Which of 10 crystals of space group P-4m2 has a shear modulus of 44 GPa, to within 2 GPa? Each candidate is calculated in turn with PBE in GPAW 26.7.0.

Earlier calculations give the following formation energy for the candidates:

| candidate | formation energy (eV/atom) |
|---|---|
| ScZnInC2 | 0.489 |
| K3NaSe2 | -1.068 |
| Al2BiAs | -0.154 |
| Si3Ge | 0.020 |
| ZnGeAs2 | -0.141 |
| B2SbAs | 0.226 |
| GaAlP2 | -0.523 |
| HfSiC2 | 0.016 |
| NbSiC2 | 0.212 |
| HgCdTe2 | -0.329 |

Earlier results for crystals of space group P-4m2 show that those with a higher formation energy mostly have a higher shear modulus, which guides the choice of candidate. Si3Ge is tried first and gives 59 GPa. The value is above the target. The next candidate has a lower formation energy: Al2BiAs, at -0.154 eV/atom, which gives 29 GPa. On a linear estimate, the target corresponds to a formation energy near -0.067 eV/atom. Among the remaining crystals ZnGeAs2 is closest, at -0.141 eV/atom, and its result is 34 GPa. As the result is too low, the search moves to a higher formation energy, choosing HfSiC2 (0.016 eV/atom). This gives 43 GPa. The search is complete after four runs, as this is the crystal sought.